**The share of Al replaced by Sc at which AlN (zinc blende) reaches a chosen Young's modulus**

At which share of Al replaced by Sc does the Young's modulus of AlN (zinc blende) reach 157.2 GPa, within 10.0 GPa? Calculations with LDA in CP2K answer this. We are restricted to runs at 0, 25, 50, 75 and 100 %.

At 25 %, the first calculation gives 218.4 GPa.

This is too high, and a single run does not show which way to go, so a second run is made at 0 %. It gives 317.7 GPa.

From a straight line through the two latest points, the target should be near 40 %. At 50 %, the nearest possible setting, we get 162.9 GPa.

That result is close enough to 157.2 GPa, and the search stops after three runs.